The aim is to find which of 15 crystals of three elements has an effective hole mass of 1.91 mₑ, within 0.08 mₑ. The effective hole mass is calculated for one candidate at a time with PBE in VASP 6.6.1. The following values of the band gap come from earlier calculations on the candidates.

```
candidate	band gap (eV)
TiSiO4 (P-42_1m)	1.6
AsPO4 (Cmcm)	1.4
ZrTiO4 (Cmmm)	2.1
SnSiO4 (P-42_1m)	1.7
Cd2TeS (P-4m2)	0.5
LiInS2 (I-42d)	2.2
Mg2ZnO3 (P-6m2)	1.8
Ca2PbO4 (Pbam)	1.5
Y5GaN6 (Cm)	1.0
Al3AsN2 (Cmc2_1)	1.9
Zn5PbSe6 (P3m1)	0.7
AlIn5P6 (P31m)	0.9
In2TeS (Cm)	0.8
YAlN2 (R3m)	1.8
KSbS2 (C2/c)	1.6
```

To steer the search, the trend from earlier results for crystals of three elements is used. Where the band gap is larger, the effective hole mass is mostly larger as well.

The first candidate is In2TeS, with an effective hole mass of 0.89 mₑ. Since the value is below the target, a crystal with a larger band gap is chosen next. This is Ca2PbO4 (1.5 eV), which gives 1.89 mₑ. With this result the target of 1.91 mₑ is met, and the search stops after two runs.